**Searching crystals of space group R3m that contain carbon for a target density**

The question is which of 12 crystals of space group R3m that contain carbon has a density of 5.19 g/cm³, within 0.20 g/cm³. We calculate the density one candidate at a time with LDA in CP2K 2026.2. Here is the known mean atomic mass for every candidate.

| candidate | mean atomic mass (u) |
|---|---|
| Si8SnC | 35.5 |
| VSnBC | 48.1 |
| VGeBC | 36.6 |
| Al4GeC2 | 29.2 |
| Ge2Sn2Pb3C3 | 104.0 |
| GeSnC3 | 45.5 |
| SiSn3C6 | 45.6 |
| SiPb2C2 | 93.3 |
| Si2Ge3Sn2C | 65.4 |
| GePbTeC | 104.9 |
| GePb5C4 | 115.7 |
| Si5GeC4 | 26.1 |

Within crystals of space group R3m that contain carbon, the density is mostly higher when the mean atomic mass is higher, based on earlier results. We lean on that here.

1. Our first run is on Si8SnC, which gives 3.15 g/cm³.
2. Too low. Next is Si2Ge3Sn2C, whose mean atomic mass is higher at 65.4 u, and it gives 5.19 g/cm³.

This crystal fits the requirement, which wraps up the search after two runs.